Our target is a formation energy of −0.0467 eV/atom for CoSn (P6/mmm), within 0.0050 eV/atom, and the setting to vary is the share of Co replaced by Fe. Each run is a PET-OMat-S calculation in UPET 0.3.1. The calculations can only be run at a fixed set of settings, however: 0, 33.3, 66.7 and 100 %.

The opening run is made at 100 % and returns −0.0001 eV/atom. The search began at an extreme setting, and the result came out too high. That leaves settings on one side only. Trying 66.7 % next gives −0.0128 eV/atom. Since the last step helped but did not reach the target, the following run is further along, at 33.3 %, with a result of −0.0461 eV/atom. Close enough to the target of −0.0467 eV/atom, that result ends the search.